# Searching films with (100) faces that contain oxygen for a chosen work function

We want to find, among 15 films with (100) faces that contain oxygen, a crystal whose work function is 3.088 eV, allowing 0.100 eV. The work function is calculated for one candidate after another with r2SCAN in the unnamed plane-wave code.

The following table lists the mean nearest-neighbour distance for each candidate, taken from earlier calculations.

| candidate | crystal structure | film | mean nearest-neighbour distance (Å) |
|---|---|---|---|
| ThAgPO(100) | P4/nmm | 5.9 Å | 2.411 |
| CaVO3(100) | Pnma | 8.0 Å | 1.926 |
| TiIrO4(100) | – | 10 Å, O at the surface | 1.910 |
| Sr2Ca2Bi2O(100) | Imm2 | 7.2 Å | 2.711 |
| Ca2CuO3(100) | Immm | 8.1 Å | 2.002 |
| Ba6Pd5Pb4O15(100) | – | 10 Å, Pb at the surface | 2.187 |
| Ca4P2O(100) | I4/mmm | 6.8 Å | 2.508 |
| Sr2FeCuSO3(100) | P4/nmm | 5.8 Å | 2.142 |
| MgZn4O5(100) | C2/m | 8.7 Å | 1.976 |
| Sr2AlO4(100) | I4/mmm | 9.4 Å | 2.073 |
| TiNbO4(100) | Cmmm | 6.6 Å | 1.896 |
| RuWO4(100) | Cmmm | 13.6 Å | 1.911 |
| SrCu2O3(100) | Pmmn | 9.9 Å | 1.989 |
| Ba2IrO4(100) | I4/mmm | 8.0 Å | 2.176 |
| LaInO(100) | P4/nmm | 6.1 Å | 2.541 |

We are guided by earlier results for films with (100) faces that contain oxygen, in which those with a larger mean nearest-neighbour distance mostly show a smaller work function.

The first candidate is Ca2CuO3(100), and its work function comes out as 3.410 eV. The result exceeds the target. Next comes Sr2AlO4(100), with a larger mean nearest-neighbour distance of 2.073 Å, and it gives 5.014 eV. The result for Sr2AlO4(100) went against the rule of thumb, away from the target. This shows the mean nearest-neighbour distance is not the whole story, and the search continues. We are above the target, so we move to a larger mean nearest-neighbour distance and take LaInO(100) (2.541 Å). The result is 2.814 eV. The straight line through the two most recent results meets the target at a mean nearest-neighbour distance near 2.483 Å. So Ca4P2O(100) is next, at 2.508 Å, and it gives 3.066 eV. The search is complete after four runs, since this crystal meets the requirement.